Objective: find the share of Sb replaced by As at which the lattice parameter a of TiCoSb (half-Heusler) reaches 5.611 Å within 0.010 Å. Each run is a PBE calculation in the unnamed plane-wave code. Runs are available only at the following settings: 0, 25, 50, 75 and 100 %.

At 50 %, the calculated value is 5.757 Å.

Result too high. To establish the direction, the next run is at 25 %: 5.826 Å.

Direction wrong. Next run on the opposite side, at 75 %: 5.685 Å.

Direction correct, step insufficient. Next run at 100 %: 5.608 Å.

This is within the tolerance, and the search ends.

Runs, in chronological order:

\begin{tabular}{lr}
\hline
share replaced (\%) & a (Å) \\
\hline
50 & 5.757 \\
25 & 5.826 \\
75 & 5.685 \\
100 & 5.608 \\
\hline
\end{tabular}